At which share of Th replaced by Y does the lattice parameter b of ThP2 (Pnma) reach 3.803 Å, within 0.010 Å? You answer this with PBEsol calculations in the unnamed plane-wave code. For this task, you pick your runs from 0, 25, 50, 75 and 100 % and from nothing else.

At 100 %, the first calculation yields 3.565 Å. Since the first run sits at an end of the available range and falls short of the target, the search continues on the one side that is left. The next run uses 50 % and gives 3.708 Å. From a linear estimate, the target lies at about 17 %. You run the nearest setting, 25 %, which gives 3.765 Å. A straight line through the last two runs reaches the target at about 8 %. The nearest available setting is 0 %, which gives 3.807 Å. With this result the search is complete.